Which share of Ge replaced by Pb gives the wanted formation energy for HfFeGe (P-62m)

The formation energy of HfFeGe (P-62m) should come to 0.15 eV/atom, within 0.04 eV/atom. I searched for the share of Ge replaced by Pb that does this, using PBEsol in VASP. Keep in mind that the settings are limited to 0, 33.3, 66.7 and 100 %.

First I tried 0 %. The result was −0.64 eV/atom.
The first run used a setting at one end of the range, and its value was too low. So only settings on one side are left. Next I tried 66.7 %. It gives −0.12 eV/atom.
The last step moved toward the target without reaching it. A run further along, at 100 %, gave 0.14 eV/atom.
This lies within the tolerance of the target. The search took three runs.